**The thickness of a film with (100) faces that gives HfSi (Pnma) a chosen work function**

The work function of HfSi (Pnma) should come to 2.78 eV, within 0.02 eV. The thickness of a film with (100) faces that achieves this is sought with PBEsol in SIESTA 5.4.2. At 3.4, 6.8, 10.2 and 13.7 Å a run is possible, and at no other setting.

Starting at 10.2 Å yields 2.47 eV. Below target. A second run at 13.7 Å is needed to see the direction, and it gives 2.40 eV. That moved away from the target. On the other side, at 6.8 Å, the value is 2.52 eV. The change helped but did not suffice. At 3.4 Å, further along, the value is 2.77 eV. That is within the tolerance of the target, so the search ends.